ZrO2 (I4_1/amd): the strain along [001] under uniaxial stress that gives a minimum direct gap of 4.037 eV within 0.009 eV is sought. Each run uses LDA in CP2K 2026.2. Only -1.5, 0, +1.5 and +3 % are open for calculation.

At 0 % the result is 4.097 eV.

Result too high, direction unknown. At −1.5 %: 4.036 eV. This is within tolerance of the target, so the search ends.